### Adjustment of the uniaxial stress of YIr2Si2 (P4/nmm) by strain along [001] under uniaxial stress

This entry records the search for the strain along [001] under uniaxial stress at which the uniaxial stress of YIr2Si2 (P4/nmm) reaches 3.4 GPa, within 0.4 GPa. Each run is an r2SCAN calculation performed in VASP. Calculations are available only at the following settings: -2.4, -1.2, +1.2 and +2.4 %.

Starting at -2.4 %, the value obtained is -4.9 GPa.

So far the result is too low. It is known that more stretching needs more tensile stress. The search therefore moves to +1.2 %, which yields 2.1 GPa.

The straight line defined by the last two runs meets the target at approximately +1.9 %. The next run is therefore made at +2.4 %, the nearest available setting, giving 4.2 GPa.

Although the target of 3.4 GPa lies between the results for +1.2 % and +2.4 %, two adjacent settings, neither result is within the tolerance, and no further setting remains. Of the two, +2.4 % is closer, with 4.2 GPa. A linear estimate places the target at about +1.9 %.